We look among 8 crystals that contain nitrogen for one with a longitudinal speed of sound of 8.97 km/s, to within 0.07 km/s. Each candidate is calculated separately with SevenNet-l3i5+D3(BJ) in SevenNet 0.13.0.

For each candidate we already have the volume per atom from previous calculations, as listed here:

\begin{tabular}{lrr}
\hline
candidate & structure & volume per atom (Å³) \\
\hline
NaN3 & R-3m & 14.5 \\
ScBe2N2Cl & P-6m2 & 10.1 \\
Sc3AlInN5 & Cm & 11.0 \\
ZnSiN2 & R3m & 10.5 \\
YAlN2 & P3m1 & 14.2 \\
YSc2In3N6 & C2/m & 12.6 \\
Be2InN2Cl & P-6m2 & 10.9 \\
Si4GeSnN8 & Pm & 11.7 \\
\hline
\end{tabular}

We rely on a trend seen earlier for crystals that contain nitrogen: where the volume per atom is larger, the longitudinal speed of sound is mostly lower. This helps decide which candidate comes next.

First up is YSc2In3N6, with a calculated longitudinal speed of sound of 6.69 km/s. To bring the value up toward the target, we try a smaller volume per atom. ScBe2N2Cl, at 10.1 Å³, gives 8.98 km/s. This crystal falls within the tolerance of the target, so the search ends with it.